## How to pick, from crystals of space group Fm-3m, a crystal with a chosen band gap

Here we search 10 crystals of space group Fm-3m for one with a band gap of 4.2 eV, with a tolerance of 0.1 eV. Each step is a rev-vdW-DF2 calculation in CP2K for a single candidate.

The table below lists the mean nearest-neighbour distance of each candidate, taken from earlier calculations.

| candidate | mean nearest-neighbour distance (Å) |
|---|---|
| Cs2InAuBr6 | 2.9947 |
| BaSrTi2O6 | 2.1529 |
| NaSbF6 | 1.9908 |
| Li3Bi | 2.9230 |
| K2CuBiCl6 | 2.7355 |
| Ba2YNbO6 | 2.2338 |
| YAl3 | 2.9749 |
| Li3As | 2.6552 |
| Sr2ZnWO6 | 2.1128 |
| Ta3Mo | 2.8213 |

For crystals of space group Fm-3m, earlier results suggest that a larger mean nearest-neighbour distance usually goes with a smaller band gap. This helps us decide which candidate to try.

1. First up is Cs2InAuBr6, for which we obtain 0.0 eV.
2. Too low. The next candidate should have a smaller mean nearest-neighbour distance, so we take NaSbF6, at 1.9908 Å, and get 4.2 eV.

We are now close enough to the target of 4.2 eV, and this crystal is the one we wanted.